The goal is a minimum direct gap of 4.21 eV, within 0.10 eV, and the candidates are 13 films with (110) faces that contain oxygen. Calculations with PBEsol in Quantum ESPRESSO are done for one candidate at a time.

Previous calculations provide the mean nearest-neighbour distance for all candidates, summarised here.

| candidate | crystal structure | film | mean nearest-neighbour distance (Å) |
|---|---|---|---|
| Ba2YTaO6(110) | Fm-3m | 6.0 Å | 2.105 |
| AlGaO3(110) | C2/m | 8.7 Å | 1.793 |
| ZrTiO4(110) | C2/m | 7.3 Å | 1.888 |
| Si3SeO5(110) | – | 11 Å, Se at the surface | 1.672 |
| SnSiO4(110) | C222_1 | 10.2 Å | 1.695 |
| Cd2As2O7(110) | C2/m | 16.4 Å | 1.809 |
| Y2Si2O7(110) | C2/m | 10.7 Å | 1.738 |
| Al2O3(110) | C2/m | 8.5 Å | 1.767 |
| LiInO2(110) | I4_1/amd | 9.2 Å | 1.998 |
| ScTaO4(110) | I4_1md | 9.5 Å | 1.922 |
| ZrHfO4(110) | I4_1/a | 3.6 Å | 1.981 |
| PbO2(110) | rutile | 7.1 Å | 2.125 |
| SiO2(110) | I-42d | 5.3 Å | 1.629 |

The selection is guided by a trend seen in earlier results for films with (110) faces that contain oxygen: a larger mean nearest-neighbour distance mostly comes with a smaller minimum direct gap.

The search begins with Ba2YTaO6(110). Its minimum direct gap is 2.33 eV. That is too low. A candidate with a smaller mean nearest-neighbour distance is needed, so Cd2As2O7(110) (1.809 Å) comes next and gives 2.08 eV. Contrary to the rule of thumb, Cd2As2O7(110) moved the result further from the target. This shows that the mean nearest-neighbour distance is not all that matters. We continue. Since the value is too low, the next choice is Si3SeO5(110), with a smaller mean nearest-neighbour distance of 1.672 Å. The result is 2.56 eV. Since the value is too low, the next choice is SiO2(110), with a smaller mean nearest-neighbour distance of 1.629 Å. The result is 4.15 eV. The result lies within the tolerance, which makes this the crystal the search set out to find.